Calculations with r2SCAN+D3(BJ) in the unnamed plane-wave code were used to find the strain along [11-20] under uniaxial stress at which SiS2 (CdI2 type) has a uniaxial stress of -1.723 GPa, within 0.200 GPa. Only the settings -1, -0.5, +0.5 and +1 % can be computed.

The initial run at +1 % resulted in 1.976 GPa. So far the result is too high. It is known that more stretching needs more tensile stress. The search therefore moves to +0.5 %. There the value is 1.010 GPa.

The last two runs define a straight line that meets the target at roughly -0.91 %. The nearest setting we could use was -1 %, and it gave -2.158 GPa. The target falls between the values at -1 % and +0.5 %. A run at the intermediate setting -0.5 % gave -1.056 GPa. The search ends without a suitable setting. The neighbouring settings -1 % and -0.5 % bracket the target of -1.723 GPa. Both results lie outside the tolerance. The nearer result is -2.158 GPa, obtained at -1 %. Linear interpolation places the target at about -0.80 %.